Using VASP with HSE06, I searched for the biaxial strain in the (001) plane at which the band gap of CeO2 (fluorite) comes to 3.44 eV, within 0.01 eV. Structures: relaxed earlier with r2SCAN, then used as they were. For this check, the available settings are 0, +0.75, +1.5 and +2.25 %, so the answer has to come from one of those.

Starting point +2.25 %, result 3.27 eV. The value from the first run is too low, and that run used the end setting of the range. So the only settings worth trying are on the opposite side. With +0.75 % the result is 3.44 eV. That is within the tolerance, so the search stops here.